## Finding the share of Mo replaced by Ta that gives ReMo3Te4S4 (Pm) a chosen mean nearest-neighbour distance

The mean nearest-neighbour distance of ReMo3Te4S4 (Pm) is to be brought to 2.5030 Å, within 0.0020 Å, by choosing the share of Mo replaced by Ta. PBE+D3(BJ) calculations in VASP are used. The possible settings are 0, 33.3, 66.7 and 100 %. Values between them were not calculated.

A first calculation at 0 % yields 2.4963 Å. A result that is too low at an extreme setting leaves settings on one side only. The search therefore continued with 33.3 %. This run gave 2.5044 Å. The value is within the tolerance of the target, so the search stopped. Between the runs, an interpolation puts exactly 2.5030 Å at about 27.5 %.